Goal: a formation energy of -1.149 eV/atom, within 0.040 eV/atom, among 12 crystals that contain cadmium. Candidates are run singly with PBE in Quantum ESPRESSO.

Mean atomic mass is already known for each candidate:

```
candidate	structure	mean atomic mass (u)
MgCd2Sn3O6	P3m1	58.44
Zn4CdO5	R3m	45.39
Mg2CdCu3O6	Cm	37.30
ZrTa2CdO8	Cm	57.79
Cd2Hg2Te3Se	Pmm2	135.97
Zn3CdO4	P-43m	46.57
Cd3Pb3Te4Se2	P3m1	135.60
CdPbSe2	Pmn2_1	119.39
La2CdCu2	Cmmm	103.46
Zn6CdTe5Se2	R3m	92.90
TlCd3	R-3m	135.40
MgZn3Cd3O7	Cm	47.83
```

In earlier results for crystals that contain cadmium, the mean atomic mass and the formation energy mostly rise together. A candidate with a higher mean atomic mass is therefore expected to have a higher formation energy. The search starts with ZrTa2CdO8: formation energy is -2.621 eV/atom. Cd2Hg2Te3Se follows, chosen for its higher mean atomic mass of 135.97 u. Result: -0.315 eV/atom. Estimating linearly, the target corresponds to a mean atomic mass of about 107.70 u. La2CdCu2, at 103.46 u, is run next and gives -0.275 eV/atom. La2CdCu2 shifted the value the wrong way. Mean atomic mass does not account for everything here. To bring the value down, MgCd2Sn3O6 (mean atomic mass 58.44 u, so lower) is tried: -1.141 eV/atom. MgCd2Sn3O6 meets the target with -1.141 eV/atom, after four runs.